### Finding the strain along [111] under uniaxial stress that gives TaC (rock salt) the wanted transverse strain

Using VASP 6.6.1 with PBE, I searched for the strain along [111] under uniaxial stress at which the transverse strain of TaC (rock salt) comes to 0.614 %, within 0.060 %. The runs are limited to the following settings: -2, -1, +1 and +2 %.

Starting point +1 %, result -0.282 %. A crystal that is stretched in one direction usually shrinks across it. Given that the value is too low, -2 % is the sensible next setting, and it gives 0.581 %. That meets the target of 0.614 % within the tolerance. The search is finished.